We search among 8 crystals with the spinel structure for one with a band gap of 0.880 eV. A difference of 0.040 eV is allowed. Each candidate is calculated in turn with PBE in VASP. We already have the formation energy for all candidates from earlier calculations. They are listed below.

| candidate | formation energy (eV/atom) |
|---|---|
| Y2CdSe4 | -1.533 |
| LiMn2Se4 | -0.622 |
| LiMn2S4 | -0.754 |
| LiMn2Te4 | -0.349 |
| MgCo2O4 | -1.570 |
| MgSc2Se4 | -1.577 |
| Cr2GeO4 | -1.630 |
| CaSc2S4 | -1.923 |

The formation energy helps us here. In earlier results for crystals with the spinel structure, crystals with a higher formation energy mostly had a smaller band gap.

1. The search begins with LiMn2Te4, which gives 0.000 eV.
2. The result is too low. A crystal with a lower formation energy should help. We choose LiMn2S4, at -0.754 eV/atom, and get 0.000 eV.
3. The value is below the target. Next comes MgCo2O4, whose formation energy is lower at -1.570 eV/atom. The result is 0.880 eV.

This crystal meets the target of 0.880 eV. The search ends after three runs.